Runs with PBEsol in VASP were used to locate the biaxial strain in the (100) plane at which the volume per atom of SnO2 (rutile) equals 12.45 Å³ to within 0.01 Å³. The set of possible settings is fixed: 0, +1, +2 and +3 %.

I started at +1 %, which gives 12.29 Å³. So far the value is too low. The next setting follows from the fact that stretching a crystal usually gives it more volume, which points to +2 %. Its result is 12.37 Å³.

A linear estimate from the last two points puts the target near +3.0 %. The closest setting that can be run is +3 %, and it gives 12.45 Å³. That result is within the tolerance of the target, which ends the search.